Which of the crystals of space group I4/m comes closest to the wanted Debye temperature

This page tracks a search through 12 crystals of space group I4/m for a Debye temperature of 425.1 K within 20.0 K, with each candidate calculated separately in UPET at the PET-OMat-S level.

From previous calculations we already know the mean nearest-neighbour distance of each candidate. These values are listed here.

```
candidate     mean nearest-neighbour distance (Å)
Zr5CN4                                      2.295
AlPt4                                       2.703
CrPd4                                       2.750
MnCrFe8Si2B4                                2.112
Tl2Te5                                      2.964
Hf5P4C                                      2.440
LuSc4N5                                     2.245
CrNi4                                       2.460
CoCu4                                       2.530
CrPt4                                       2.744
Pt4Mo                                       2.751
CoNi4Si10                                   2.329
```

To pick candidates, we rely on what earlier results for crystals of space group I4/m show: those with a larger mean nearest-neighbour distance mostly have a lower Debye temperature.

For Tl2Te5, the first candidate, the calculation yields 124.5 K.

Because the result is too low, we choose CoCu4 next, whose mean nearest-neighbour distance of 2.530 Å is smaller. Its value is 371.1 K.

From a straight line through the previous two points, the target should correspond to a mean nearest-neighbour distance near 2.435 Å. Hf5P4C, with 2.440 Å, is the closest candidate left and comes out at 372.1 K.

Below target. The next choice is CoNi4Si10, with a smaller mean nearest-neighbour distance of 2.329 Å. Its result is 435.4 K.

This crystal meets the tolerance, and the search closes after four runs.